# Determination of the biaxial strain in the (001) plane at which Ge2Sb2S5 (Cm) attains a specified volume per atom

This record addresses the following question: at which biaxial strain in the (001) plane does the volume per atom of Ge2Sb2S5 (Cm) reach 24.5 Å³, within 0.1 Å³? The answer is determined by calculations with MACE-MPA-0 in MACE. The search is restricted to the computed settings, namely -2, -1, 0, +1 and +2 %.

Starting at 0 %, the value obtained is 25.3 Å³. As stretching a crystal usually gives it more volume, and the value obtained so far was too high, the search continued with −1 %. The result was 24.9 Å³.

A straight line through the last two runs reaches the target at about −2.0 %. The nearest available setting is −2 %, which gives 24.6 Å³. As the result falls within the tolerance, the search is complete.